## Adjustment of the transverse strain of Ni4SiGe3 (Pm) by variation of strain along [010] under uniaxial stress

Calculations with PBEsol in VASP were used to establish at which strain along [010] under uniaxial stress the transverse strain of Ni4SiGe3 (Pm) comes to -0.8 %, with a tolerance of 0.1 %. Runs can be carried out at -2, -1, +1 and +2 % and at no other settings.

An initial calculation at -1 % resulted in 0.4 %.

It is known that a crystal that is stretched in one direction usually shrinks across it. Because the current value is too high, +2 % was chosen next, and it yielded -0.8 %. With this result inside the tolerance, the search was concluded after two runs.